I search 14 crystals of two elements for a transverse speed of sound of 3.683 km/s, allowing 0.100 km/s. One candidate at a time, I compute the transverse speed of sound with WC in SIESTA. I start from the mean nearest-neighbour distances found in earlier calculations, listed here for each candidate.

| candidate | mean nearest-neighbour distance (Å) |
|---|---|
| CuAu3 (Cu3Au type) | 2.819 |
| MgPd (P4/mmm) | 2.736 |
| Al2S3 (R-3c) | 2.385 |
| SiSn3 (P-4m2) | 2.690 |
| AgAu3 (Cu3Au type) | 2.885 |
| ZrC (rock salt) | 2.341 |
| NbC (rock salt) | 2.232 |
| LiPd (R-3m) | 2.614 |
| MgCu2 (P6/mmm) | 2.527 |
| MgTe (NiAs type) | 2.981 |
| GaAs (zinc blende) | 2.471 |
| SiGe (P-6m2) | 2.393 |
| BaS2 (C2/c) | 2.479 |
| MgTe (wurtzite) | 2.794 |

I choose using a trend from earlier results for crystals of two elements: where the mean nearest-neighbour distance is larger, the transverse speed of sound is mostly lower.

1. I start with AgAu3, whose transverse speed of sound comes out as 1.534 km/s.
2. The value is too low, so the next candidate is BaS2, with a smaller mean nearest-neighbour distance of 2.479 Å. It yields 1.878 km/s.
3. To bring the value up I need a smaller mean nearest-neighbour distance, so I calculate NbC (2.232 Å) and find 5.218 km/s.
4. A straight line through the last two results puts the target at a mean nearest-neighbour distance of about 2.346 Å. Of the crystals left, ZrC comes nearest (2.341 Å), and it gives 5.061 km/s.
5. Too high. I move to a larger mean nearest-neighbour distance and choose GaAs (2.471 Å), which gives 2.842 km/s.
6. A linear estimate from the last two results gives a mean nearest-neighbour distance of about 2.422 Å. The closest remaining candidate is SiGe (2.393 Å), which yields 3.713 km/s.

This crystal is the answer, and I need no further candidates.